**Crystals that contain ruthenium: search by density of states near the Fermi level**

Among 10 crystals that contain ruthenium, we look for a density of states near the Fermi level of 1.404 states/eV per atom, within 0.040 states/eV per atom. One candidate at a time, LDA calculations in Quantum ESPRESSO 7.5 give the density of states near the Fermi level. We relax the crystal structures with r2SCAN before these calculations.

The known mean atomic mass of every candidate appears in the following table.

```
candidate    structure  mean atomic mass (u)
TiTa2Nb2Ru5     P4/mmm                110.09
CoRu         CsCl type                 80.00
PtRu           WC type                148.07
TiRu2Si        Heusler                 69.52
Sr2ZrRuO6         I4/m                 46.35
TaAl3Ru2          P4mm                 77.34
TaNb4Ru5          P2/m                105.79
TiAlNiRu          P4mm                 58.65
PtRu2W            Amm2                145.26
TiTaCo2Ru2        Imm2                 91.47
```

We choose candidates using a trend from earlier results for crystals that contain ruthenium: where the mean atomic mass is higher, the density of states near the Fermi level is mostly higher.

We start with PtRu2W, which gives 0.784 states/eV per atom. Since the value is too low, we try PtRu, which has a higher mean atomic mass (148.07 u). It gives 1.380 states/eV per atom. So this crystal is the one we look for, found after two runs.